Finding a crystal with a specified density of states near the Fermi level among crystals that contain tungsten

We ask which of 9 crystals that contain tungsten has a density of states near the Fermi level of 0.93 states/eV per atom, within 0.03 states/eV per atom. We compute the density of states near the Fermi level for one candidate at a time with PBEsol in FLEUR. The geometries come from an earlier relaxation with r2SCAN. Each candidate is listed with its known mean atomic mass.

| candidate | structure | mean atomic mass (u) |
|---|---|---|
| WN | wurtzite | 98.9 |
| VWGe4 | C2/m | 87.6 |
| Al2FeCo4W | R-3m | 66.2 |
| ZrTiWSi6 | P2 | 54.6 |
| TiAl3Co3W | R-3m | 61.2 |
| TiW | R3 | 115.9 |
| TiVWN3 | Imm2 | 54.1 |
| WSi2C3 | P3m1 | 46.0 |
| NiW | P4/mmm | 121.3 |

The choice of candidates follows a trend in earlier results for crystals that contain tungsten. There, a higher mean atomic mass mostly comes with a higher density of states near the Fermi level.

ZrTiWSi6 is calculated first. The result is 0.26 states/eV per atom.

The result is too low. We therefore pick a crystal with a higher mean atomic mass: NiW, at 121.3 u. It gives 0.92 states/eV per atom.

This crystal is therefore the one sought, and the search ends.